We want to find the pressure at which AlGaSbAs (P3m1) has a lattice parameter a of 4.1972 Å, with a tolerance of 0.0020 Å. To do this, we run PBE calculations in CP2K 2026.2 at several settings. The calculations can only be run at the following settings: 0, 0.5, 1 and 1.5 GPa.

We begin at 0 GPa and obtain 4.2215 Å.

The result so far is too high. Since pressure usually shortens the lattice parameters, the next setting should lie on the side that corrects this, so we ran 1 GPa, which gave 4.1968 Å. The value is within the tolerance, which completes the search after two runs.